Selecting among crystals of space group P6_3mc by maximum zone-centre phonon frequency without LO shift

Among 12 crystals of space group P6_3mc, one with a maximum zone-centre phonon frequency without LO shift of 268.78 cm⁻¹, to within 9.00 cm⁻¹, is sought. Each candidate is calculated in turn with PBE+D3(BJ) in VASP.

Earlier calculations give the bulk modulus for every candidate, as listed below.

| candidate | bulk modulus (GPa) |
|---|---|
| YTeCl | 21.5 |
| ReSeS | 56.0 |
| WSeS | 62.5 |
| SnO2 | 68.6 |
| Al2SeS | 32.7 |
| GaSe | 32.0 |
| Ga2TeSe | 28.9 |
| Ga2SeS | 32.2 |
| In2SeS | 28.3 |
| MoSeS | 60.0 |
| GaInSe2 | 28.7 |
| GeSeS | 38.8 |

Earlier data on crystals of space group P6_3mc show that the maximum zone-centre phonon frequency without LO shift is mostly higher where the bulk modulus is higher. This holds for crystals of space group P6_3mc and directs the search. The search starts with SnO2, which gives 537.81 cm⁻¹. Too high, so the search moves to a lower bulk modulus. In2SeS, with 28.3 GPa, gives 269.99 cm⁻¹. This is the crystal that was looked for, and the search ends.